Runs with MACE-MPA-0 in MACE 0.3.16 are used to locate the biaxial strain in the (100) plane at which the density of LaBi3O8 (Cm) equals 7.83 g/cm³, within 0.02 g/cm³. Runs can be set up at 0, +1.5, +3 and +4.5 %. Intermediate settings are not possible.

Run 1, at 0 %, gives 7.99 g/cm³. The value is too high. Stretching a crystal usually lowers its density, so the search moves to +3 %, which gives 7.67 g/cm³.

Straight-line estimate: +1.5 %. Next run at the nearest available setting, +1.5 %. Result 7.83 g/cm³. That meets the target 7.83 g/cm³ within tolerance. Search stopped after three runs.